**Searching crystals that contain gallium for a given band gap**

The task is to pick, from 11 crystals that contain gallium, a crystal whose band gap is 2.46 eV, within 0.10 eV. The band gap is computed with SCAN in GPAW, one candidate after another. All structures used here come from an earlier relaxation with r2SCAN. The mean atomic mass is already known for every candidate, as listed below.

```
candidate	mean atomic mass (u)
Al2GaAs3 (Imm2)	58
ScGa2BN4 (P3m1)	31
AlGaB4N6 (Pm)	19
ScGaN2 (P3m1)	36
GaIr (CsCl type)	131
GaIn4Sb3P2 (Cm)	96
GaN (rock salt)	42
MnGa2 (P4/mmm)	65
GaCo (CsCl type)	64
Ga2CoIr (P4/mmm)	98
Zn2Al3GaO8 (Cm)	29
```

Earlier results show that, for crystals that contain gallium, those with a higher mean atomic mass mostly have a smaller band gap. The choice of candidates follows this. The first candidate, Al2GaAs3, gives 1.73 eV. Too low, so the next choice is GaN, whose mean atomic mass is lower at 42 u. The result is 0.97 eV. The rule of thumb fails for GaN, whose result is further off. The mean atomic mass is only part of the picture, so the search continues. Since the result is too low, I moved to a crystal with a lower mean atomic mass, namely AlGaB4N6 (19 u), which gives 3.38 eV. From a straight line through the two most recent results, the target should sit at a mean atomic mass of about 28 u. The best match left is Zn2Al3GaO8 at 29 u, giving 2.86 eV. Fitting a straight line to the last two results suggests a mean atomic mass of about 37 u. Among the remaining candidates, ScGaN2 (36 u) is nearest, and it gives 2.52 eV. So this is the one, and the search ends after five runs.